This search goes through 8 elemental crystals for a transverse speed of sound of 4.4 km/s, within 0.1 km/s. PET-OMat-S calculations in UPET treat one candidate at a time.

Earlier calculations give the mean nearest-neighbour distance of each candidate:

```
candidate    mean nearest-neighbour distance (Å)
Ag (hcp)                                    2.93
Te (P3_121)                                 2.89
Au (hcp)                                    2.92
Ti (P6/mmm)                                 2.71
Co (hcp)                                    2.47
Si (Ia-3)                                   2.34
Si (R-3)                                    2.37
Al (hcp)                                    2.82
```

Earlier results for elemental crystals suggest that a larger mean nearest-neighbour distance usually comes with a lower transverse speed of sound. The search uses this.

For Ag, the first candidate, the transverse speed of sound comes out as 1.6 km/s.

Below the target. Co has a smaller mean nearest-neighbour distance, 2.47 Å, and gives 3.2 km/s.

The last result is too low. A smaller mean nearest-neighbour distance points to Si (Ia-3) (2.34 Å), which gives 4.5 km/s.

That matches 4.4 km/s within the tolerance. The search stops after three runs.